Using UPET 0.3.1 with PET-OMAD-S, 10 crystals that contain tin are screened one at a time for a transverse speed of sound of 2.54 km/s, within 0.07 km/s. Known values of mean atomic mass for all candidates are given in the following table.

```
candidate           structure  mean atomic mass (u)
Si8GeSn                   R3m                 41.60
SiSn                NiAs type                 73.40
Mg4Cu4SnSb3             P-43m                 69.62
NbSnC2                    R3m                 58.91
GeSn3C2                 I-4m2                 75.46
BaSnO3       cubic perovskite                 60.81
Sn9C                       Cm                108.04
Ge7Sn3Pb2                  Cm                106.58
Cd2SnS3                 P-3m1                 73.28
Ba2SnO4                I4/mmm                 65.34
```

As earlier results for crystals that contain tin show, a higher mean atomic mass usually means a lower transverse speed of sound. Candidates are chosen with this in mind.

A first calculation for Ba2SnO4 returns 2.79 km/s. The value is above target. A higher mean atomic mass should help, so Cd2SnS3 (mean atomic mass 73.28 u) was run next and gives 2.22 km/s. The next choice follows a straight line through the last two results, which reaches the target at a mean atomic mass near 68.82 u. Nearest remaining is Mg4Cu4SnSb3 (69.62 u), with 2.58 km/s. That matches the target of 2.54 km/s, and the search ends after three runs.